# A target formation energy among crystals that contain cadmium

Which of 12 crystals that contain cadmium has a formation energy of −0.486 eV/atom, within 0.040 eV/atom? We calculate the formation energy with MACE-MPA-0 in MACE, one candidate after another. The table below collects the mean nearest-neighbour distance of every candidate from earlier calculations.

| candidate | structure | mean nearest-neighbour distance (Å) |
|---|---|---|
| Cd2Hg2SeS3 | P3m1 | 2.60 |
| Zn2CdHg3Se3S3 | P31m | 2.49 |
| MgCd2Te3 | P3m1 | 2.85 |
| Cd2As2O7 | Fd-3m | 1.96 |
| Mg2Cd3O5 | R3m | 2.10 |
| CdPb6Te5Se2 | R3m | 3.00 |
| CdCu3Sn2O8 | Imm2 | 2.03 |
| ZnCd2SnO4 | Pmm2 | 2.10 |
| Mg2ZnCdSe4 | R-3m | 2.75 |
| Zn4CdTe5 | I-4m2 | 2.71 |
| CdTe | wurtzite | 2.88 |
| BaCd | CsCl type | 3.68 |

Among crystals that contain cadmium, a larger mean nearest-neighbour distance mostly goes with a higher formation energy, according to earlier results. The search uses this to pick the next candidate. The search starts at ZnCd2SnO4, whose formation energy is −1.259 eV/atom. The result is too low. A larger mean nearest-neighbour distance points to CdTe, with 2.88 Å, and the calculation gives −0.494 eV/atom. This crystal is the one the search looks for, so it ends here.